Runs with r2SCAN in the unnamed code were used to locate the biaxial strain in the (100) plane at which the isotopically pure lattice thermal conductivity at 300 K of Ga2Ru (Fddd) equals 9.00 W/(m K) to within 0.10 W/(m K). We can run the calculations at -2, -1, 0 and +1 % and at no other setting.

The first run, at 0 %, gives 8.04 W/(m K). The value is below the target. With a single point the direction is unknown, so I tried -2 % next, which gives 9.84 W/(m K). Drawing a straight line through the last two results gives roughly -1.1 %. The next run is at -1 %, the nearest available setting, and gives 8.96 W/(m K). The value is acceptably close to 9.00 W/(m K), so no further runs are needed.